Which biaxial strain in the (001) plane gives Ca2ZnN2 (I4/mmm) the wanted volume per atom

The goal is the biaxial strain in the (001) plane that brings the volume per atom of Ca2ZnN2 (I4/mmm) to 16.69 Å³, with a tolerance of 0.03 Å³. The runs use PBE in SIESTA. Only the settings 0, +0.8, +1.6 and +2.4 % are available for runs.

The first run, at 0 %, gives 16.29 Å³.

The current result is too low, and stretching a crystal usually gives it more volume. The next run therefore uses +1.6 % and yields 16.71 Å³. That is within the tolerance, which ends the search after two runs.